Goal: a density of 3.7 g/cm³, within 0.2 g/cm³, among 16 crystals that contain oxygen. One candidate per run, calculated with CHGNet 0.3.0 in the chgnet package.

Candidates and their known mean atomic mass:

```
candidate  structure  mean atomic mass (u)
NaLiNb2O6         R3                    31
SrZrO3        I4/mcm                    45
Ni3TeO6           R3                    40
Sr2ZrTiO6       I4/m                    41
LiTiO2      I4_1/amd                    22
VInO4           Cmcm                    38
Ca2VInO6      P2_1/c                    34
LiTaO3        P4/mbm                    47
TiV2WO8           Pm                    38
Ca6TiO8        Fm-3m                    28
LaTaO4        Cmc2_1                    64
Sc2O3           C2/m                    28
SiO2            Ima2                    20
NbFePb2O6     P4/mmm                    66
Na2MnO3         C2/m                    25
SrCu2O3         Cmmm                    44
```

Earlier results for crystals that contain oxygen indicate that those with a higher mean atomic mass mostly have a higher density, and the search uses this. First, LaTaO4 is calculated. Its density is 7.5 g/cm³. The result lies above the target, so the search moves to a lower mean atomic mass. Ca2VInO6, at 34 u, gives 4.6 g/cm³. A straight line through the last two results puts the target at a mean atomic mass of about 25 u. Of the remaining candidates, Na2MnO3 comes nearest (25 u) and gives 3.8 g/cm³. This crystal is the match, found after three runs.